In this example, the question is at which biaxial strain in the (010) plane the mean nearest-neighbour distance of ReMo3S8 (Pmm2) reaches 2.397 Å, within 0.001 Å. To answer it, we run calculations with rev-vdW-DF2 in VASP 6.6.1. You cannot pick any value you like here. Runs are possible at -3, -2, -1 and 0 %, and at no other settings.

Our first try is at 0 %, and it gives 2.402 Å.

So far the value is too high. Since stretching a crystal usually moves its atoms apart, the next setting should lie on the side this points to, so we try -1 %. It gives 2.398 Å.

Here the result matches the target of 2.397 Å within the tolerance, and the search ends.